**Finding a crystal with a chosen maximum zone-centre phonon frequency without LO shift among crystals that contain cadmium**

Which of 11 crystals that contain cadmium has a maximum zone-centre phonon frequency without LO shift of 566 cm⁻¹, within 10 cm⁻¹? To answer this, the maximum zone-centre phonon frequency without LO shift is calculated for one candidate at a time with PBE in CP2K 2026.2. For each candidate, the bulk modulus is already known from previous calculations and is tabulated below.

| candidate | bulk modulus (GPa) |
|---|---|
| GaCd2CuS4 (I-42m) | 61 |
| Cd2TeSe (P3m1) | 38 |
| ZnCdO2 (P3m1) | 102 |
| ZrCdN2 (R-3m) | 168 |
| MnCdS2 (P-3m1) | 76 |
| CdPbTeSe (R3m) | 44 |
| ZnCdSe2 (R3m) | 49 |
| Cd3Se2S (I-4m2) | 48 |
| MnCd (CsCl type) | 65 |
| RbScCdN2 (P-4m2) | 45 |
| ZnCdHgS3 (P3m1) | 56 |

For crystals that contain cadmium, previous results indicate that the bulk modulus and the maximum zone-centre phonon frequency without LO shift tend to rise together, a higher bulk modulus mostly accompanying a higher maximum zone-centre phonon frequency without LO shift. The next candidate is chosen with this in mind. The first calculation, for MnCdS2, yields 260 cm⁻¹. This is too low, so the next candidate has a higher bulk modulus: ZrCdN2, with 168 GPa. It gives 566 cm⁻¹. Being within the tolerance, this crystal satisfies the search, and no further candidates are examined.